We look for the thickness of a film with (110) faces at which GaAs (zinc blende) has a minimum direct gap of 1.72 eV, within 0.05 eV. The runs use rev-vdW-DF2 in VASP. The structures used here are those relaxed with PBEsol. The set of settings for which results can be obtained is limited to 4, 8, 12.1 and 16.1 Å.

First run: 16.1 Å, result 0.74 eV. The first run lies at a limit of the range, and its result is too low. Only one direction is left. The run at 12.1 Å gives 0.87 eV.

Not yet far enough. Continuing to 8 Å yields 1.13 eV. The step was in the right direction but too small. At 4 Å, further along, the value is 1.70 eV. The deviation from the target 1.72 eV is within the tolerance. The search ends here.

The runs described above are listed below in the order in which they were made.

```
thickness (Å),minimum direct gap (eV)
16.1,0.74
12.1,0.87
8,1.13
4,1.70
```